Finding the share of Se replaced by Bi that gives ZrSe3 (P2_1/m) the wanted distance to the site's neighbours

Our question is this: which share of Se replaced by Bi brings the distance to the site's neighbours of ZrSe3 (P2_1/m) to 3.025 Å, to within 0.010 Å? To find out, we run calculations with PET-MAD-S 1.6+D3(BJ) in UPET 0.3.1. For this question, the runs are limited to 0, 4.17, 8.33 and 16.67 %. Other settings cannot be computed here.

Our first run is at 0 %. It gives 2.811 Å.
Here is what we know so far: the first run used the end of the range, and its value is too low. The remaining settings all lie on one side of it. Trying 4.17 % next, we get 3.028 Å.
We have hit the target of 3.025 Å closely enough, so no more runs are needed. In total the search took two runs.
Between the runs, the value should pass 3.025 Å at about 4.11 %, if we interpolate.